# Tuning the in-plane stress of Al2GaIn2P5 (R3m) by biaxial strain in the (10-10) plane

The aim was to find the biaxial strain in the (10-10) plane at which the in-plane stress of Al2GaIn2P5 (R3m) came to −1.4 GPa, within 0.2 GPa. The runs used PET-MAD-S 1.6+D3(BJ) in UPET 0.3.1. Only a fixed set of settings was available for the simulations: -1, -0.5, +0.5 and +1 %.

Starting at +0.5 %, the calculation returned 0.8 GPa. With the current value too high, the search drew on a basic fact: more stretching needs more tensile stress. Following it, the next run was made at −0.5 % and gave −0.7 GPa. According to a linear estimate from the last two points, the target lay at about −0.97 %. The run at −1 %, the nearest setting, gave −1.5 GPa. The value was within the tolerance of the target, which ended the search after three runs.